# A target band gap among sheets that contain sulfur

This section seeks, among 8 sheets that contain sulfur, one whose band gap is 2.1 eV within 0.1 eV. Each candidate is calculated in turn with HSE06 in VASP. Values of the mean nearest-neighbour distance, known from earlier calculations, are collected below for all candidates.

```
candidate   mean nearest-neighbour distance (Å)
Nb2TeS3                                    2.51
InSiS3                                     2.24
In2Si2Te5S                                 2.46
Mo2Te2SeS                                  2.51
Ge2Bi2S5                                   2.71
InSiTeS2                                   2.31
TaMoSe2S2                                  2.45
Mo4Te5Se2S                                 2.55
```

Within sheets that contain sulfur, earlier results show that the band gap is mostly smaller where the mean nearest-neighbour distance is larger. This tendency guides the selection.

With TaMoSe2S2 as the first candidate, the result is 0.0 eV. Since the value is too low, a crystal with a smaller mean nearest-neighbour distance is chosen next. This is InSiS3, with 2.24 Å, and it gives 2.9 eV. From a straight line through the last two points, a mean nearest-neighbour distance of about 2.30 Å should meet the target. The nearest candidate left is InSiTeS2, at 2.31 Å, giving 2.3 eV. After three runs, the search ends without a match. Going by the results so far and the rule that guided the search, the wanted crystal should have a mean nearest-neighbour distance between 2.31 Å and 2.45 Å, yet none of the untried candidates falls in that range. The closest result was that of InSiTeS2, with 2.3 eV.